## Setting the in-plane stress of ZrSi2 (Cmcm) through the biaxial strain in the (001) plane

For ZrSi2 (Cmcm), an in-plane stress of −2.81 GPa is wanted, within 0.30 GPa. The biaxial strain in the (001) plane that gives it is found from PBEsol calculations in ABINIT. Calculations can be carried out at -1, -0.5, +0.5 and +1 %, and at no other settings.

The first run is made at +0.5 %. It gives 1.26 GPa. The present value is too high. The side to search is set by a known relation: more stretching needs more tensile stress. Accordingly −1 % is used. It yields −2.66 GPa. This lies within the tolerance of the target. The search is finished after two runs.